A search among crystals that contain hydrogen for a given band gap

The search covers 10 crystals that contain hydrogen, with a target band gap of 0.86 eV and a tolerance of 0.10 eV. The band gap of one candidate at a time is calculated with HSE06 in VASP. Prior to these calculations, the structures were relaxed with r2SCAN. The mean atomic mass of each candidate is already known and is listed below.

```
candidate	mean atomic mass (u)
La2HSeSF (P3m1)	68.14
BaAsH (R3m)	71.09
SrAlSnH (P3m1)	58.58
SrAsH (R3m)	54.52
MnH4Cl2O2 (C2/m)	17.99
BaSbH (R3m)	86.70
Ca2H3NO6 (P-62m)	16.10
MgH2 (Pnma)	8.77
BaPH (R3m)	56.44
Na3LiH4 (Pm-3m)	9.99
```

In earlier results for crystals that contain hydrogen, the band gap is mostly smaller when the mean atomic mass is higher. This relation is used to select the next candidate. The calculation for Ca2H3NO6, chosen first, gives a band gap of 4.69 eV. With the result too high, the search turns to a higher mean atomic mass. BaSbH, with 86.70 u, gives 0.93 eV. The search ends here, since this crystal meets the target within the tolerance.